**Locating a given density among crystals of two elements**

Among 10 crystals of two elements, a crystal with a density of 2.03 g/cm³, to within 0.40 g/cm³, was sought. Candidates were calculated one after another with PBE, using Quantum ESPRESSO 7.5.

Values of the mean atomic mass, already known for every candidate, are given in the table below.

```
candidate	structure	mean atomic mass (u)
Al2S3	Cc	30
NiCu	WC type	61
Ge3N2	R3m	49
HfPd2	I4/mmm	130
MnAu	CsCl type	126
NaHg2	P6/mmm	141
Al12Mo	Im-3	32
CdPt3	Cu3Au type	174
CaLi5	P6/mmm	12
ScIn3	Cu3Au type	97
```

For crystals of two elements, previous results indicated that the mean atomic mass and the density mostly rose together, those with a higher mean atomic mass having a higher density. This informed the selection.

1. The first candidate was Al12Mo, whose density came out as 3.20 g/cm³.
2. To lower the result, a candidate with a lower mean atomic mass was selected, namely CaLi5 (12 u). It gave 0.85 g/cm³.
3. By a linear estimate from the two latest results, the target corresponds to a mean atomic mass of about 22 u. The closest remaining candidate, Al2S3 at 30 u, yielded 2.22 g/cm³.

The value agreed with the target of 2.03 g/cm³, so this crystal was taken as the one sought.